We seek the biaxial strain in the (001) plane that brings the density of MgZnO2 (P4/mmm) to 5.330 g/cm³, within 0.007 g/cm³, using PBEsol calculations in VASP. The admissible settings are -0.75, 0, +0.75 and +1.5 %, and no others.

First run, at +1.5 %: 5.193 g/cm³. It is known that stretching a crystal usually lowers its density. With the value too low, the search moves to +0.75 %, which gives 5.239 g/cm³. The linear estimate is about -0.73 %, and the nearest setting available is -0.75 %. It gives 5.328 g/cm³. The target is 5.330 g/cm³, and this result is within the tolerance. Total: three runs.

Each run described above appears below, listed in the order it was made.

| strain (%) | density (g/cm³) |
|---|---|
| 1.5 | 5.193 |
| 0.75 | 5.239 |
| -0.75 | 5.328 |